Target: a volume per atom of 9.68 Å³, within 0.02 Å³, for CrWB2 (Amm2). Setting varied: biaxial strain in the (100) plane. Method: PET-OMat-S in UPET 0.3.1. The accessible settings are limited to -1.2, 0, +1.2 and +2.4 %.

The search starts at 0 %, which gives 9.52 Å³. The current value is too low, and stretching a crystal usually gives it more volume. This points to +2.4 % as the next setting. It gives 9.83 Å³. A straight line through the two latest results meets the target near +1.2 %, so the next run uses +1.2 % and gives 9.67 Å³. The value falls within the tolerance, and no further runs are needed.